Finding a crystal with a given band gap among crystals that contain fluorine

The question is which of 12 crystals that contain fluorine has a band gap of 3.7 eV, within 0.2 eV. The band gap is calculated for one candidate at a time, with LDA in GPAW 26.7.0.

We know the mean atomic mass of each candidate in advance. The table shows these values.

| candidate | structure | mean atomic mass (u) |
|---|---|---|
| La2BrNF2 | P-6m2 | 68 |
| CaZnSbF | P4/nmm | 62 |
| CsGaF4 | I-4m2 | 46 |
| K2HfWF12 | Cmmm | 42 |
| Li2ClF | P4/mmm | 17 |
| Cs2AgBiF6 | Fm-3m | 70 |
| Cu2Ag2PF | P4mm | 65 |
| SrZnSbF | P4/nmm | 73 |
| Li2HF | C2/m | 8 |
| CsSrF3 | cubic perovskite | 56 |
| RbF | rock salt | 52 |
| CsMoF3 | cubic perovskite | 57 |

Earlier results for crystals that contain fluorine show a pattern. Those with a higher mean atomic mass mostly have a smaller band gap. This guides our choice among them.

The first crystal tried is SrZnSbF. The result is 0.0 eV.

The result is too low. The search moves to a lower mean atomic mass. The next candidate is K2HfWF12, at 42 u. It yields 2.3 eV.

By a straight line through the last two results, the target lies near a mean atomic mass of 23 u. We take Li2ClF, whose mean atomic mass of 17 u is closest among those left. It gives 6.1 eV.

This search did not find a suitable crystal. For the target of 3.7 eV, the wanted mean atomic mass should lie between 17 u and 42 u. This range follows from the results so far and from the rule used in the search. No candidate still to be tried falls in it. The closest result in three runs was 2.3 eV, found for K2HfWF12.